I wanted one of 11 crystals of space group Imm2 with a formation energy of −1.264 eV/atom, within 0.090 eV/atom. The candidates were calculated one by one with PBEsol in VASP 6.6.1.

For each candidate, the mean atomic mass is already available:

\begin{tabular}{lr}
\hline
candidate & mean atomic mass (u) \\
\hline
In4Cu4SeS7 & 63.6 \\
MnZn2Ge2 & 66.2 \\
Ta3NbWC5 & 88.0 \\
HfSi2GeO8 & 36.3 \\
In2AuSb3 & 132.0 \\
CaZn2SeS2 & 52.3 \\
Mg2Sn3O5 & 48.5 \\
Si2GeSnO8 & 31.3 \\
AlGaIn2O6 & 42.2 \\
Ti2VCN2 & 31.1 \\
Si4Ge5Sn & 59.4 \\
\hline
\end{tabular}

For crystals of space group Imm2, earlier results suggest that those with a higher mean atomic mass mostly have a higher formation energy too. That helps narrow down which candidate to try.

1. Starting with CaZn2SeS2, the calculated formation energy is −1.068 eV/atom.
2. That's too high, so next is a crystal with a lower mean atomic mass: AlGaIn2O6, at 42.2 u. It gives −2.014 eV/atom.
3. Drawing a straight line through the previous two points, the target should be near a mean atomic mass of 50.2 u. The nearest remaining candidate is Mg2Sn3O5, at 48.5 u, which gives −1.755 eV/atom.

After three runs, I have to report that the search came up empty. The results and the search rule both point to a mean atomic mass somewhere between 48.5 u and 52.3 u, and there's no untried candidate in that interval. CaZn2SeS2's value of −1.068 eV/atom was the nearest we got.